Finding the pressure that gives Si4Ge2SnC3 (R3m) a target volume per atom

The volume per atom of Si4Ge2SnC3 (R3m) should come to 15.02 Å³, within 0.03 Å³. I search over the pressure, with PET-OMat-S in UPET. Only 0, 1.5, 3 and 4.5 GPa can be computed, so I stay with those.

I start at 0 GPa. It gives 15.64 Å³. I need to correct a value that is too high. Given that pressure lowers the volume per atom, the setting to try is 1.5 GPa. It yields 15.42 Å³. A straight line through the last two runs reaches the target at about 4.2 GPa. The nearest setting available is 4.5 GPa, which gives 15.04 Å³. This is close enough to 15.02 Å³. The search ends after three runs.